Target: a mean nearest-neighbour distance of 2.474 Å for ZrTi2PdSi4 (Pm), within 0.001 Å, set by strain along [010] under uniaxial stress. Runs use PET-MAD-S 1.6 in UPET 0.3.1. Runs can be performed at -3, -1.5, 0, +1.5 and +3 % and at no other setting.

The search begins at +1.5 %, giving 2.481 Å. The value so far is too high. Since stretching a crystal usually moves its atoms apart, the next setting is −1.5 %, which gives 2.467 Å. The last two runs, joined by a straight line, reach the target at about 0.0 %. The run at 0 %, the nearest setting, yields 2.474 Å. The target 2.474 Å is met within the tolerance, which ends the search after three runs.